**Finding the number of layers that gives HfSe2 (CdI2 type) a wanted band gap**

Question: at what number of layers is the band gap of HfSe2 (CdI2 type) equal to 0.33 eV, within 0.01 eV? Method: PBE+D3(BJ) calculations with GPAW 26.7.0. The choice is limited to 1, 2, 3 and 5 layers, the only settings at which runs can be made.

We start at 1 layer and get 0.51 eV.

The first result, taken at an end of the range, was too high. That leaves settings on one side only, so we go on with 3 layers, which yields 0.37 eV.

That step went the right way but not far enough, so we go on to 5 layers. It gives 0.33 eV.

That is close enough to 0.33 eV, so we stop.